Which of 12 crystals that contain calcium has a shear modulus of 89.82 GPa, within 3.00 GPa? The shear modulus is calculated with r2SCAN+rVV10 in the unnamed plane-wave code, one candidate at a time. The table lists the formation energy for each candidate, taken from earlier calculations.

```
candidate,formation energy (eV/atom)
Ca2ZrTiO6 (P4/mmm),-3.43
CaPb3I8 (P-3m1),-1.29
Ca2SnO4 (Pbam),-2.80
Ca4Bi2O (I4/mmm),-1.76
CaZr2PbO6 (Cmmm),-3.15
CaHfAl2O6 (P4/mmm),-3.26
CaBe3O4 (I-42m),-2.78
SrCaZr2O6 (Cmmm),-3.60
Ca3SnO (Pm-3m),-1.85
Ca2PbO4 (Pbam),-2.43
Ca4SnPbO8 (P2/m),-2.61
CaPd5Se (P4/mmm),-0.45
```

For crystals that contain calcium, earlier results show that the shear modulus is mostly lower when the formation energy is higher, so the next candidate is chosen with that in mind.

CaHfAl2O6 comes first. Its shear modulus is 152.06 GPa. That is too high, so a crystal with a higher formation energy comes next: Ca4Bi2O, with -1.76 eV/atom. It gives 34.82 GPa. Linear estimate from the last two results: a formation energy of about -2.46 eV/atom. The closest remaining candidate is Ca2PbO4, at -2.43 eV/atom, giving 60.48 GPa. By a straight line through the last two results, the target lies at a formation energy of roughly -3.20 eV/atom. Next is CaZr2PbO6 (-3.15 eV/atom), with a result of 90.47 GPa. Its result matches the target of 89.82 GPa within the tolerance, and the search stops after four runs.